We seek the strain along [001] under uniaxial stress at which the mean nearest-neighbour distance of KLaHf2O6 (I-42m) comes to 2.201 Å, within 0.001 Å. Each run is a calculation with PBE in VASP. The settings open to calculation are -1.5, 0, +1.5 and +3 %.

At 0 %, the calculation yields 2.197 Å. At this stage the value is too low. Because stretching a crystal usually moves its atoms apart, the search moves to +3 %. The result is 2.209 Å. By a linear estimate, the target lies at about +1.0 %. The closest setting we can use is +1.5 %, which gives 2.203 Å. The settings 0 % and +1.5 % are neighbours in the list of those available. The target of 2.201 Å lies between their results. Neither result falls within the tolerance. The closer of the two is +1.5 %, with 2.203 Å. A straight line between the two results reaches the target at about +1.0 %.